Finding a target shear modulus among crystals that contain silicon

Among 12 crystals that contain silicon, one with a shear modulus of 81.73 GPa (tolerance 3.00 GPa) is wanted. Candidates are calculated singly with PET-OMat-S in UPET.

The table lists the volume per atom of each candidate, taken from earlier calculations.

```
candidate           volume per atom (Å³)
TaNi2PtSi4 (Pm)                    14.34
NiPd2PtSi3Ge (Pm)                  14.82
PdIr3Si3Ge (Pm)                    15.07
VMoSi3Ge (Amm2)                    13.72
ZrHf2TaSi8 (C222)                  15.94
Ba4Si7Ge (C2)                      26.18
SiGe3Sn6Pb2 (C2)                   32.80
Pd3W3SiGe2 (P-6)                   15.20
Mn2CoSi (F-43m)                    11.15
Zr3CoNi4Si4 (Pm)                   14.09
Fe4Co2SiGe (P-4m2)                 11.37
YAl2SiGe (P-3m1)                   20.59
```

For crystals that contain silicon, earlier results link a larger volume per atom to a lower shear modulus in most cases. This trend guides which candidate is tried next.

For YAl2SiGe, the first candidate, the calculated shear modulus is 40.43 GPa. The value falls short. VMoSi3Ge, with a smaller volume per atom of 13.72 Å³, is tried next and gives 130.39 GPa. A straight line through the two latest results suggests a volume per atom of about 17.44 Å³. The next run is for ZrHf2TaSi8, at 15.94 Å³, and gives 96.98 GPa. No untried candidate has a volume per atom between 15.94 Å³ and 20.59 Å³, which is where the results and the search rule place the wanted crystal. The search therefore stops after three runs. Of all results, the one for ZrHf2TaSi8 came closest, at 96.98 GPa.